### The number of layers that gives SnSe2 (CdI2 type) a chosen minimum direct gap

For SnSe2 (CdI2 type), the minimum direct gap depends on number of layers. The aim is a value of 1.442 eV, within 0.020 eV. The calculations are done with HSEsol in VASP. A separate method was used for the structures. They were relaxed with PBE+D3(BJ) first. The settings at which a calculation may be performed are restricted to 1, 2, 3 and 5 layers.

A first calculation at 2 layers gives 1.542 eV.

Too high so far. One point cannot show the trend. The next run is at 5 layers, and it gives 1.438 eV.

The target is met within the tolerance. That ends the search after two runs.